Finding a crystal with a specified band gap among crystals that contain indium

A band gap of 1.0 eV, with a tolerance of 0.1 eV, is to be found among 8 crystals that contain indium. Each candidate is calculated separately with PBE+D3(BJ) in Quantum ESPRESSO 7.5. Geometries were taken from a previous relaxation with PBEsol.

Already known for each candidate is the mean atomic mass, as listed here:

```
candidate     structure  mean atomic mass (u)
Ga2In2BiSbP2       P3m1                 95.22
In5P3N2            Imm2                 69.50
GaInSb2             R3m                107.02
GaInP2              R3m                 61.62
GaInAs2             R3m                 83.60
AlInCdO4            R3m                 45.46
Al2InSb3           P3m1                 89.01
GaInN2              R3m                 53.14
```

Among crystals that contain indium, band gap mostly falls as mean atomic mass rises according to earlier results. This trend was used to pick the next candidate.

For Al2InSb3, taken as the first candidate, 0.8 eV is obtained. This is too low, so a crystal with a lower mean atomic mass is taken next: In5P3N2, with a mean atomic mass of 69.50 u. It gives 0.0 eV. For In5P3N2, the result went the wrong way despite its mean atomic mass. Other factors besides mean atomic mass clearly play a part, so further candidates are calculated. To bring the result up, GaInN2 was tried, having a lower mean atomic mass of 53.14 u. It gives 0.3 eV. To bring the result up, AlInCdO4 was tried, having a lower mean atomic mass of 45.46 u. It gives 1.1 eV. The search therefore stops here, since this is the crystal that was sought.